Mean nearest-neighbour distance of InP (zinc blende) as a function of thickness of a film with (110) faces

The goal is the thickness of a film with (110) faces at which InP (zinc blende) has a mean nearest-neighbour distance of 2.535 Å, to within 0.002 Å. Runs use r2SCAN in the unnamed plane-wave code. Only the settings 4.2, 10.4, 16.6 and 22.8 Å are available for runs.

A first run at 4.2 Å yields 2.486 Å. Since the first run already sat at the end of the range and fell short of the target, only settings on one side are left. Next is 10.4 Å: 2.536 Å. That is close enough to the target of 2.535 Å, and no further runs are needed.